## Finding the pressure that gives La2VRuO6 (P4/mmm) a prescribed density

Calculations with PBE in VASP are used to determine the pressure at which the density of La2VRuO6 (P4/mmm) equals 7.291 g/cm³, within 0.010 g/cm³. Calculations can be carried out at the following settings only: 0, 2.5, 5 and 7.5 GPa.

The first run, at 0 GPa, gives 7.110 g/cm³. It is known that pressure raises the density. With the current value too low, the setting is therefore moved to 2.5 GPa, and 7.204 g/cm³ is obtained. Drawing a straight line through the two most recent results places the target at about 4.8 GPa. The calculation is carried out at 5 GPa, the setting closest to this, giving 7.294 g/cm³. This is within the tolerance, and the search is ended.